This search fixes the strain along [110] under uniaxial stress for which SiC (zinc blende) reaches a density of 3.20 g/cm³, give or take 0.01 g/cm³. Calculations: PET-MAD-S 1.6, UPET. The only settings we can calculate are -2.4, -1.2, 0, +1.2 and +2.4 %.

Starting point +2.4 %. Result: 3.17 g/cm³.

So far the value is too low, and stretching a crystal usually lowers its density. This points to +1.2 % as the next setting. It gives 3.19 g/cm³.

This is within the tolerance, so the search stops here.